The task is to find the pressure that brings the lattice parameter a of SiC (P6_3mc) to 3.09 Å, within 0.01 Å. Each run is a PBE calculation in SIESTA 5.4.2. Only the settings 0, 5, 10 and 15 GPa are open to us.

We begin at 0 GPa. The result is 3.11 Å. So far the value is too high. We know that pressure usually shortens the lattice parameters. The search therefore moves to 5 GPa. The result is 3.09 Å. That result is close enough to the target of 3.09 Å. The search stops here.